# Which pressure gives BeSe (zinc blende) the wanted longitudinal speed of sound

PBEsol calculations in Quantum ESPRESSO 7.5 are used to find the pressure that gives BeSe (zinc blende) a longitudinal speed of sound of 6.16 km/s. A result within 0.03 km/s counts as a match. Calculations can be run at 0, 4, 8 and 12 GPa and at no other settings.

The search starts at 0 GPa. The result there is 5.92 km/s. The first run sat at the edge of the available settings. It came out too low. Settings on only one side are left to try. The run with 8 GPa gives 6.33 km/s. A linear estimate from the last two runs puts the target near 4.7 GPa. The run is made at 4 GPa, the closest available setting. The result is 6.14 km/s. The result of 6.14 km/s at 4 GPa meets the target of 6.16 km/s. In total the search needed three runs.